Our goal here: a volume per atom of 10.84 Å³ for Zr2Ti2CN3 (R3m), within 0.01 Å³, by choosing the right strain along [0001] under uniaxial stress. All runs are done with PBEsol in VASP. Runs can only be done at the following settings: -1.2, 0, +1.2 and +2.4 %.

At 0 %, our first calculation gives 10.77 Å³. A value that is too low has to be corrected, and because stretching a crystal usually gives it more volume, the correction means going to +1.2 %. That run gives 10.83 Å³. That is close enough to 10.84 Å³, and the search ends after two runs.